### A target minimum direct gap among crystals that contain aluminium

Search among 9 crystals that contain aluminium for a minimum direct gap of 0.610 eV, within 0.050 eV. Each candidate is calculated separately with PBEsol, using GPAW. For each candidate, the mean atomic mass is already available:

```
candidate      structure  mean atomic mass (u)
Al7GaSb4As4           Cm                 65.33
AlGa5Sb6            P3m1                 92.18
AlBPN                R3m                 20.69
AlGaIn2As4           I-4                 78.25
AlCuCl4             Cmmm                 38.72
AlIn2As3            Imm2                 80.23
Ba4Y2ScAlSe10         Cm                 88.27
Al2O3               Pbcn                 20.39
Y2AlInN4            P3m1                 46.96
```

The choice is guided by earlier results for crystals that contain aluminium: in these, a higher mean atomic mass mostly comes with a smaller minimum direct gap.

We start with AlGaIn2As4. The result is 0.367 eV. Too low, so a lower mean atomic mass is chosen: Al7GaSb4As4, at 65.33 u. Result: 0.457 eV. A line through the last two points meets the target at a mean atomic mass of about 43.37 u. Y2AlInN4, with 46.96 u, lies closest and yields 1.143 eV. After three runs, the search stops here. The rule and the results so far place the mean atomic mass of the wanted crystal between 46.96 u and 65.33 u. No untried candidate has a mean atomic mass in that range. The closest value came from Al7GaSb4As4, with 0.457 eV.